At which strain along [11-20] under uniaxial stress does the uniaxial stress of TiSiC2 (P6_3mc) come to 1.27 GPa, within 0.30 GPa? The search answers this with MACE-MPA-0 calculations in MACE 0.3.16. Calculations are available only at -1.5, -0.75, +0.75 and +1.5 %.

The starting point is -0.75 %. There the value is -1.34 GPa. A result that is too low calls for a change of setting. The change is chosen because more stretching needs more tensile stress. +1.5 % is taken next. It yields 2.37 GPa.

The last two runs define a straight line. It meets the target at about +0.83 %. The next run is at +0.75 %, the nearest available setting, and gives 1.23 GPa. The tolerance is met. The search took three runs in total.